## Value of pressure giving a required maximum zone-centre phonon frequency without LO shift for Ca3PbO (Pm-3m)

The maximum zone-centre phonon frequency without LO shift of Ca3PbO (Pm-3m) is to reach 299 cm⁻¹, within 2 cm⁻¹, by choice of the pressure. Runs use PBEsol in VASP 6.6.1. The settings open to calculation are 0, 1, 2 and 3 GPa, and no others.

First run at 0 GPa: 287 cm⁻¹.

Because the first run, at the end of the range, already came out too low, the search moves to the remaining side and continues with 1 GPa: 298 cm⁻¹. This is within the tolerance. The search is complete after two runs.